Calculations with PBEsol in the unnamed plane-wave code are used to identify which of 10 crystals of three elements reaches an effective electron mass of 0.094 mₑ, within 0.020 mₑ, by taking the candidates one at a time.

The minimum direct gap of every candidate is already known from earlier calculations, as the following table shows.

```
candidate  structure  minimum direct gap (eV)
La5YO9            Cm                      3.9
NaBiO2          R-3m                      1.5
ZnSiN2           R3m                      0.7
Si7PbC8           Pm                      0.9
Na4PbO4          P-1                      1.4
MgHfSe3          R-3                      1.7
Zn4TeSe3        P3m1                      0.5
Sc5GaN6        P-6m2                      1.5
NaLiSe2     P6_3/mmc                      0.5
Mg3ZnO4        Pm-3m                      3.4
```

The choice of candidates is guided by what earlier results show for crystals of three elements, namely that those with a larger minimum direct gap mostly have a larger effective electron mass. The first candidate is Na4PbO4, and its effective electron mass comes out as 0.373 mₑ. Because the last value is too high, the next candidate should have a smaller minimum direct gap. Zn4TeSe3, at 0.5 eV, is chosen and yields 0.087 mₑ. This is within the tolerance around the target of 0.094 mₑ, so the crystal sought has been found.